### Matching a required mean nearest-neighbour distance within a set of crystals that contain tin

One candidate at a time, r2SCAN+rVV10+SOC calculations in the unnamed code give the mean nearest-neighbour distance of 11 crystals that contain tin, until one reaches 2.538 Å within 0.040 Å. Each candidate's mean atomic mass is available in advance and appears in the table below.

| candidate | structure | mean atomic mass (u) |
|---|---|---|
| AgAu2Sn | P-6m2 | 155.13 |
| Cu2AgSn | P-6m2 | 88.42 |
| AgPd2Sn | P-6m2 | 109.86 |
| Si4SnC5 | R3m | 29.11 |
| ZnSnTe2 | P-6m2 | 109.82 |
| Zr10CuAuSn6 | P-31m | 104.72 |
| ZnSnS2 | P-6m2 | 62.05 |
| TiSi8SnC10 | R3m | 25.57 |
| Zr5AuSn3 | P6_3/mcm | 112.14 |
| Zr5CuSn3 | P6_3/mcm | 97.31 |
| Si2Sn3C3 | P3m1 | 56.04 |

The choice of candidate follows a trend from earlier results for crystals that contain tin: where the mean atomic mass is higher, the mean nearest-neighbour distance is mostly larger as well.

The first run, for AgPd2Sn, yields a mean nearest-neighbour distance of 2.684 Å.

With the value too high, Cu2AgSn follows, with a lower mean atomic mass of 88.42 u. It yields 2.527 Å.

That is within the tolerance, which ends the search with this crystal.